For Ag (fcc), the pressure is sought at which the volume per atom equals 16.691 Å³ within a tolerance of 0.060 Å³. The volume per atom is calculated with PBE using Quantum ESPRESSO 7.5. Calculations are available only at 0, 2.5, 5 and 7.5 GPa.

The search begins at 0 GPa, where the result is 17.850 Å³.

The value obtained so far is too high. Since pressure lowers the volume per atom, the next setting is 5 GPa, which gives 17.019 Å³.

A linear estimate from the last two runs places the target at about 7.0 GPa. The run is made at 7.5 GPa, the nearest available setting, and gives 16.686 Å³.

This satisfies the tolerance. The search therefore ends, having required three runs in total.